# Finding the biaxial strain in the (0001) plane that gives Zr2Hf3Se10 (P-3m1) a chosen mean nearest-neighbour distance

Our task is to find the biaxial strain in the (0001) plane for which the mean nearest-neighbour distance of Zr2Hf3Se10 (P-3m1) comes to 2.680 Å, allowing a deviation of 0.001 Å. The calculations are done with MACE-MPA-0+D3(BJ) in MACE 0.3.16. Only a fixed set of settings is available for the runs, namely -0.5, 0, +0.5 and +1 %.

At 0 %, the starting point, the calculation yields 2.677 Å. The result so far is too low. Since stretching a crystal usually moves its atoms apart, the next setting should lie on the side that corrects this, so we ran +1 %, which gave 2.684 Å. The last two runs define a straight line, and it meets the target at about +0.43 %. Since +0.5 % is the nearest setting we can use, we run there and find 2.680 Å. This result meets the target within the tolerance, so we stopped the search at this point.